At which strain along [010] under uniaxial stress does the mean nearest-neighbour distance of GaAlSb2 (Cm) reach 2.6914 Å, to within 0.0003 Å? Calculations with PBE in GPAW 26.7.0 are used to find out. The choice of settings is limited to -1.5, 0, +1.5 and +3 %, and no further values can be calculated.

The search starts at 0 %. The result there is 2.6892 Å. The current value is too low. It is known that stretching a crystal usually moves its atoms apart, so the appropriate next step is +1.5 %, for which the value is 2.6904 Å. A straight line through the last two runs reaches the target at about +2.8 %. The nearest available setting is +3 %, which gives 2.6912 Å. The value lies inside the tolerance, so the search finishes with three runs.